# The pressure that gives Ce3HfO8 (P4/mmm) a chosen lattice parameter a

At which pressure does the lattice parameter a of Ce3HfO8 (P4/mmm) reach 3.7660 Å? A deviation of 0.0010 Å is allowed. The runs use PBE in VASP 6.6.1. The settings at which a calculation may be performed are restricted to 0, 1.5, 3 and 4.5 GPa.

The search begins at 0 GPa. There the value is 3.7856 Å. So far the result was too high. It is known that pressure usually shortens the lattice parameters. That pointed to 1.5 GPa as the next setting. The run gave 3.7758 Å. The last two runs give a straight line. That line hits the target at roughly 3.0 GPa. So the next run is at 3 GPa. It yields 3.7664 Å. This result is within the tolerance. In total the search used three runs.